This section looks for the biaxial strain in the (0001) plane at which the density of InSbSe3 (R3m) is 5.947 g/cm³, within 0.009 g/cm³. All runs use r2SCAN+D3(BJ) in VASP. Calculations can be carried out only at the following settings: -1.5, -0.75, 0, +0.75 and +1.5 %.

The search starts at 0 %, which gives 5.994 g/cm³. So far the result is too high, and stretching a crystal usually lowers its density. This points to +1.5 % as the next setting, which yields 5.910 g/cm³. A straight line through the last two runs reaches the target at about +0.84 %. The nearest available setting is +0.75 %, which gives 5.951 g/cm³. This meets the target of 5.947 g/cm³ within the tolerance, and no further runs are needed after three runs.